# Matching a target Fermi velocity of NbMoSiC (R3m) through adjustment of the biaxial strain in the (11-20) plane

This section seeks the biaxial strain in the (11-20) plane for which NbMoSiC (R3m) attains a Fermi velocity of 4.0 ×10⁵ m/s, allowing a deviation of 0.1 ×10⁵ m/s. The Fermi velocity is calculated with r2SCAN using VASP. Runs were possible at -3.6, -2.4, -1.2 and 0 % only, and the discussion below is confined to these settings.

As a starting point, the calculation at -1.2 % gives 3.7 ×10⁵ m/s.

This value is below the target, and a single run does not reveal in which direction the setting should change. A second calculation is therefore made at -3.6 %, giving 4.0 ×10⁵ m/s. The result agrees with the target of 4.0 ×10⁵ m/s to within the tolerance, so no further runs are required.